# Searching crystals of space group R-3m for a given maximum atomic spin moment

Let's find a crystal among 11 crystals of space group R-3m whose maximum atomic spin moment is 0.6 μB, within 0.1 μB. We run SIESTA with PBE on one candidate at a time.

The table below lists the volume per atom for each candidate, taken from earlier calculations.

```
candidate	volume per atom (Å³)
Ni2SO	11.2
CoRu	12.4
MnMo3	14.9
FePt	14.2
Fe3Bi3S8	23.3
Li3AlNi3O8	9.1
Co2SO	11.3
FeCo	11.4
FeNi	11.3
ZnCoO2	9.8
MnCdS2	19.0
```

Earlier results give a useful rule for crystals of space group R-3m: where the volume per atom is larger, the maximum atomic spin moment is mostly larger as well. We let this guide the choice. We start with FeCo, and its maximum atomic spin moment comes out as 2.6 μB. The result exceeds the target. The next choice, ZnCoO2, has a smaller volume per atom of 9.8 Å³ and gives 2.6 μB. The result exceeds the target, so a smaller volume per atom is needed. Li3AlNi3O8 has 9.1 Å³ and gives 0.5 μB. That settles it: this is the crystal we were looking for, found after three runs.